Among 12 crystals of two elements, which one has an electronic permittivity of 3.45, to within 0.20? Each candidate is calculated in turn with r2SCAN+D3(BJ), using the unnamed code.

Earlier calculations give the minimum direct gap of each candidate, as listed in the table below.

\begin{tabular}{lr}
\hline
candidate & minimum direct gap (eV) \\
\hline
WS2 (R3m) & 1.978 \\
SnS2 (Fd-3m) & 1.586 \\
ZnSe (zinc blende) & 1.940 \\
SiO2 (I-42d) & 6.673 \\
Y2O3 (P-3m1) & 5.266 \\
AlAs (wurtzite) & 2.346 \\
ZrO2 (I4\_1/amd) & 4.718 \\
CO2 (P6\_222) & 7.236 \\
CaO (rock salt) & 4.567 \\
In2O3 (R-3c) & 1.884 \\
AuBr (I4\_1/amd) & 2.139 \\
CdCl2 (R-3m) & 4.376 \\
\hline
\end{tabular}

For crystals of two elements, previous calculations suggest that as the minimum direct gap rises, the electronic permittivity tends to fall. We choose the next candidate on that basis.

For AuBr, the first candidate, the calculated electronic permittivity is 5.17.

Since the value is too high, we try CdCl2, whose minimum direct gap is larger at 4.376 eV. The result is 3.26.

The target of 3.45 is met within the tolerance, so this is the crystal we wanted.